At which pressure would the density of ScNbO4 (P-4m2) come to 5.48 g/cm³, within 0.01 g/cm³? We answered this with PBEsol runs in GPAW. The search was limited to the settings for which runs were possible, namely 0, 3, 6 and 9 GPa.

The first run, at 0 GPa, gave 5.39 g/cm³. The result so far was too low. It is known that pressure raises the density, so 6 GPa was chosen next and gave 5.56 g/cm³.

Following a straight line through the previous two runs to about 3.2 GPa, we ran at the nearest setting, 3 GPa, and obtained 5.48 g/cm³. This was within the tolerance, and the search ended after three runs.

The table below lists all runs described above, in the order in which they were made.

<table>
<tr><th>pressure (GPa)</th><th>density (g/cm³)</th></tr>
<tr><td>0</td><td>5.39</td></tr>
<tr><td>6</td><td>5.56</td></tr>
<tr><td>3</td><td>5.48</td></tr>
</table>